Among 16 crystals that contain tantalum, I looked for one with a Debye temperature of 725.0 K, within 20.0 K. I calculated the Debye temperature with PET-OMat-S in UPET, one candidate at a time.

The table below lists the volume per atom of each candidate, taken from earlier calculations.

| candidate | volume per atom (Å³) |
|---|---|
| TaNb3Mo2 (P-3m1) | 17.35 |
| SrCaTaAlO6 (F-43m) | 11.88 |
| TaAl10W (P312) | 15.83 |
| TaNb2 (cubic Laves) | 18.90 |
| Ta8Co (I4/mmm) | 17.39 |
| Li2TaPO6 (R-3) | 9.12 |
| Ti3TaSi4 (Pmm2) | 15.23 |
| TiTaCrN3 (P3m1) | 9.71 |
| TaNbN (P4/nmm) | 13.36 |
| TiTaSi2 (Pmm2) | 15.42 |
| Sc2TaNbN4 (P-6m2) | 10.94 |
| Ta4Se3SN4 (I4mm) | 13.85 |
| TaAl2Co (P4/mmm) | 14.48 |
| Ti2TaNi2PdGe3 (Amm2) | 14.75 |
| Ta2GeTe (Imm2) | 19.72 |
| TaNbN (P3m1) | 13.73 |

Among crystals that contain tantalum, the earlier calculations mostly pair a larger volume per atom with a lower Debye temperature. I applied this rule only to crystals that contain tantalum when choosing the next candidate.

First I calculated TaAl10W and got 526.1 K. Since the result was too low, the next candidate needed a smaller volume per atom. I chose SrCaTaAlO6, with 11.88 Å³, and got 589.5 K. The value lies below the target, so I went on to TiTaCrN3, whose volume per atom is smaller (9.71 Å³). It gave 547.6 K. Against the rule of thumb, TiTaCrN3 took the value further from the target. The volume per atom evidently does not decide everything, but I continued the search. To bring the value up, I turned to a crystal with a smaller volume per atom. That was Li2TaPO6, at 9.12 Å³, which gave 731.1 K. The value is close enough to 725.0 K, so this crystal is the one I wanted, found after four runs.